### Finding a target lattice parameter a among crystals with the rock-salt structure

Among 15 crystals with the rock-salt structure, I searched for the one whose lattice parameter a is 5.331 Å, with a tolerance of 0.100 Å. I calculated the lattice parameter a for each candidate in turn using MS2 in VASP 6.6.1.

For every candidate the mean atomic mass was known beforehand, as shown in the table.

| candidate | mean atomic mass (u) |
|---|---|
| GeS | 52 |
| HgO | 108 |
| YbTe | 150 |
| CaSe | 60 |
| SrTe | 108 |
| InAs | 95 |
| AgF | 63 |
| CdS | 72 |
| HfC | 95 |
| YAs | 82 |
| PbSe | 143 |
| RbI | 106 |
| BP | 21 |
| GaN | 42 |
| LaTe | 133 |

For crystals with the rock-salt structure, earlier results suggest that the lattice parameter a is mostly larger when the mean atomic mass is higher. I used this rule to pick candidates.

The first candidate I calculated was CaSe, and its lattice parameter a came out as 5.947 Å. To bring the result down, I went to GaN, which has a lower mean atomic mass (42 u). Its result was 4.206 Å. A linear estimate from the last two results pointed to a mean atomic mass of about 54 u. I picked GeS, with 52 u, as the closest remaining crystal and obtained 5.383 Å. That meets the target of 5.331 Å within the tolerance, so this is the crystal I wanted, found after three runs.